Finding the biaxial strain in the (0001) plane that gives AlGa5As6 (P3m1) a chosen band gap

Here the task is to find the biaxial strain in the (0001) plane that brings the band gap of AlGa5As6 (P3m1) to 1.60 eV, with a tolerance of 0.03 eV. The runs are done with HSE06@PBE in GPAW 26.7.0. For the structures I relied on a prior relaxation with PBEsol, a separate method from the one behind these numbers. My calculations are limited to the following settings: -2.4, -1.2, 0, +1.2 and +2.4 %.

To start, I take 0 % and get 1.39 eV. The value is too low. With only one run I cannot yet tell in which direction to move, so I make a second run at −1.2 %, which gives 1.52 eV. A linear estimate based on the last two runs points to about −1.9 %. At −2.4 %, the nearest available setting, the result is 1.59 eV. That is within the tolerance, so I stop here.